To find which of 14 crystals that contain scandium reaches a band gap of 0.9 eV within 0.2 eV, we ran PBE calculations in CP2K, one candidate at a time. The mean atomic mass was already known for every candidate and is listed below.

```
candidate,mean atomic mass (u)
ScAlAs2 (R-3m),55.45
Mg2ScVO6 (Cc),24.05
ScF3 (ReO3 type),25.49
ScAlCu2O4 (P-3m1),32.88
YScO3 (R3c),36.37
YSc2In3N6 (C2/m),50.61
YSc2InN4 (P4mm),43.71
ScFeO3 (R32),29.76
ScNbGe2 (Pmn2_1),70.78
ScInN2 (Cmmm),46.95
ScZn2Ru (Heusler),69.20
Sc3PbC (Pm-3m),70.82
Sc3InN4 (P-6m2),38.21
ScAlO3 (Pnma),23.99
```

Earlier results for crystals that contain scandium showed that those with a higher mean atomic mass mostly have a smaller band gap. This guided the choice of candidates.

First calculated was ScF3, with a band gap of 6.0 eV. The value was above the target. We moved to a higher mean atomic mass and took ScNbGe2 (70.78 u), which gave 0.0 eV. A linear estimate gave about 63.99 u for the mean atomic mass. The closest candidate left was ScZn2Ru, with 69.20 u, and it came out at 0.0 eV. This was too low, so a crystal with a lower mean atomic mass came next: ScAlAs2, whose mean atomic mass is 55.45 u. It gave 0.0 eV. The value was below the target. We moved to a lower mean atomic mass and took ScInN2 (46.95 u), which gave 1.0 eV. It was within the tolerance, so this crystal was the one sought and the search stopped.